We look for the pressure that brings the density of NiPt2Ge2 (Amm2) to 13.087 g/cm³ within 0.030 g/cm³, calculating with PBE in VASP 6.6.1. The possible settings for a run are limited to 0, 2.5, 5 and 7.5 GPa, so the answer has to be found among these values.

We begin at 0 GPa, which yields 12.677 g/cm³.
The present result is too low, and pressure raises the density. This points to 2.5 GPa as the next setting. There the value comes out at 12.885 g/cm³.
A straight line through the last two runs reaches the target at about 4.9 GPa. The nearest available setting is 5 GPa, which gives 13.078 g/cm³.
That is within the tolerance, and no further run is needed.

To close the protocol, the runs are listed below in the same order in which they were made.

| pressure (GPa) | density (g/cm³) |
|---|---|
| 0 | 12.677 |
| 2.5 | 12.885 |
| 5 | 13.078 |